To establish the share of Ga replaced by Al that gives GaAs (zinc blende) a Debye temperature of 351 K, within 3 K, a series of PBEsol calculations is run in GPAW. Calculations are available only at 0, 25, 50, 75 and 100 %.

The first run, at 0 %, gives 329 K. A value that is too low at the very edge of the range leaves only one direction open. Accordingly, 50 % is tried next, with a result of 351 K. The value is thus close enough to the target of 351 K, and the search concludes.